## Finding the pressure at which AlGaIn2N4 (P3m1) reached a chosen band gap

The question was at which pressure AlGaIn2N4 (P3m1) would have a band gap of 0.58 eV, to within 0.01 eV. Calculations with PBEsol in Quantum ESPRESSO 7.5 were used to answer it. The atomic positions and cell shapes came from an earlier relaxation with PBE. The only settings at which runs could be carried out were 0, 3, 6, 9 and 12 GPa.

At 6 GPa, the first calculation gave 0.65 eV.

The value was above the target. Since one run could not show the direction, a second run was made at 0 GPa, which gave 0.52 eV.

The last two runs, joined by a straight line, pointed to about 2.8 GPa. Since the nearest available setting was 3 GPa, the run was made there. It gave 0.59 eV.

Since this lay within the tolerance, no further runs were needed, and three runs had been made in total.